# Selecting a crystal with a target elastic constant C44 from crystals of two elements

Which of 16 crystals of two elements reaches an elastic constant C44 of 40 GPa, within 4 GPa? To answer this, the elastic constant C44 is calculated with PET-OMat-S in UPET, one candidate after another.

Previous calculations supply the volume per atom of all candidates considered here, which are listed in the following table.

```json
[
  {"candidate": "SiGe2", "structure": "P3m1", "volume per atom (Å³)": 22.6},
  {"candidate": "RuSi2", "structure": "fluorite", "volume per atom (Å³)": 15.3},
  {"candidate": "ZnPt", "structure": "P4/mmm", "volume per atom (Å³)": 14.6},
  {"candidate": "Nb5S4", "structure": "I4/m", "volume per atom (Å³)": 17.5},
  {"candidate": "BaS", "structure": "rock salt", "volume per atom (Å³)": 33.7},
  {"candidate": "ScIr2", "structure": "cubic Laves", "volume per atom (Å³)": 16.9},
  {"candidate": "Si11Sn", "structure": "R3", "volume per atom (Å³)": 21.5},
  {"candidate": "Ag4Pt", "structure": "R-3m", "volume per atom (Å³)": 17.1},
  {"candidate": "Si7C", "structure": "P-4m2", "volume per atom (Å³)": 17.6},
  {"candidate": "Mn3Fe5", "structure": "Im-3m", "volume per atom (Å³)": 11.2},
  {"candidate": "Si7Ge", "structure": "P-43m", "volume per atom (Å³)": 20.8},
  {"candidate": "Cd7Ag", "structure": "Fm-3m", "volume per atom (Å³)": 21.8},
  {"candidate": "Au7Pd", "structure": "Fm-3m", "volume per atom (Å³)": 17.6},
  {"candidate": "SiGe", "structure": "P-6m2", "volume per atom (Å³)": 22.0},
  {"candidate": "FePd", "structure": "CsCl type", "volume per atom (Å³)": 14.1},
  {"candidate": "LuCu5", "structure": "P6/mmm", "volume per atom (Å³)": 14.5}
]
```

The choice of candidates is guided by earlier results for crystals of two elements, in which the elastic constant C44 is mostly lower where the volume per atom is larger. For the first candidate, BaS, the result is 18 GPa. The result lies below the target, so the next candidate should have a smaller volume per atom. This is SiGe2, whose volume per atom is 22.6 Å³, and it yields 44 GPa. This time the result, 44 GPa for SiGe2, meets the target, and two runs were needed in all.